## Searching among films that contain platinum for a given maximum atomic spin moment

One at a time, 11 films that contain platinum are calculated with PBE in SIESTA 5.4.2 until one has a maximum atomic spin moment of 2.110 μB, within 0.060 μB. These calculations use structures previously relaxed with PBEsol. The density of states near the Fermi level of the candidates, taken from earlier calculations, is listed below.

```
candidate        crystal structure                    film  DOS within 0.2 eV of the Fermi level (states/eV per atom)
CoPt(11-20)                WC type                   8.0 Å                                                       1.30
MnPt3(111)                       –  9 Å, Mn at the surface                                                       0.93
Co2PtIr(100)                 I-4m2                   3.7 Å                                                       1.54
Fe3Pt(111)              Cu3Au type                   6.4 Å                                                       1.22
AlCo2Pt(110)                  Pmmm                   6.4 Å                                                       1.24
MnPtSb2(11-20)                   –  8 Å, Pt at the surface                                                       0.57
VPt3(111)               Cu3Au type                   4.5 Å                                                       0.99
Fe2CoPt(110)                  Pmmm                   8.5 Å                                                       0.85
FePt2Mo(110)                P4/mmm                   3.8 Å                                                       0.85
Co2Ni2Pt(11-20)                R3m                   3.9 Å                                                       1.37
CoNiPt(100)                 P4/nmm                   5.3 Å                                                       1.40
```

Earlier results for films that contain platinum show that those with a higher density of states near the Fermi level mostly have lower values of maximum atomic spin moment. This guides the choice. Calculated first, CoNiPt(100) gives 1.907 μB. The value is too low, so Co2Ni2Pt(11-20) is tried next for its lower density of states near the Fermi level of 1.37 states/eV per atom. It gives 1.986 μB. That is too low, so a crystal with a lower density of states near the Fermi level comes next: CoPt(11-20), with 1.30 states/eV per atom. It gives 2.068 μB. That meets the target of 2.110 μB, and the search stops after three runs.